The question is at which biaxial strain in its plane the effective electron mass of WMoO6 (single layer) comes to 0.666 mₑ to within 0.009 mₑ. It is answered by calculations with r2SCAN in VASP 6.6.1. The protocol allows calculations at -0.8, 0, +0.8 and +1.6 % and at no intermediate or further settings.

The first run is made at +0.8 % and gives 0.604 mₑ. With the result below the target and only one point available, a probe at -0.8 % follows and yields 0.484 mₑ. The last two runs, joined by a straight line, place the target at about +1.63 %. At +1.6 %, the nearest setting available, the result is 0.672 mₑ. With this result inside the tolerance, the search is concluded.